### Finding the biaxial strain in the (111) plane that gives AgCl (rock salt) a chosen mean nearest-neighbour distance

The goal is the biaxial strain in the (111) plane at which AgCl (rock salt) has a mean nearest-neighbour distance of 2.775 Å, to within 0.001 Å. Each run uses r2SCAN in GPAW. The available settings are 0, +0.8, +1.6 and +2.4 %. No others can be computed.

A first calculation at 0 % gives 2.772 Å.

So far the result is too low. We know that stretching a crystal usually moves its atoms apart. That points to +0.8 %, which gives 2.775 Å.

That is within the tolerance, so no further run is needed. Total: two runs.